Among 10 crystals that contain lithium, which one has a band gap of 2.8 eV, within 0.1 eV? PBE+D3(BJ) calculations in CP2K are run for one candidate at a time. Relaxation of the structures was done earlier, with r2SCAN. The table lists the mean atomic mass of all candidates, known beforehand.

```
candidate,structure,mean atomic mass (u)
LiInS2,I-42d,46
Rb2Li2SeS,P4mm,49
LiInTe2,I-42d,94
RbLiS,P4/nmm,41
LiInSe2,I-42d,70
RbLiSe,half-Heusler,57
K3Li3Bi2,P-6m2,70
Rb2Li2SeS,Pmm2,49
K5LiS3,P-62m,33
RbLiSe,P4/nmm,57
```

For crystals that contain lithium, earlier results indicate that the band gap is mostly smaller where the mean atomic mass is higher. The search uses this to decide which candidate to try.

Starting with LiInSe2 gives a band gap of 1.6 eV. This is too low. The next candidate is RbLiS, whose mean atomic mass is lower, at 41 u. It gives 2.8 eV. This is the one that was looked for, with the target of 2.8 eV met.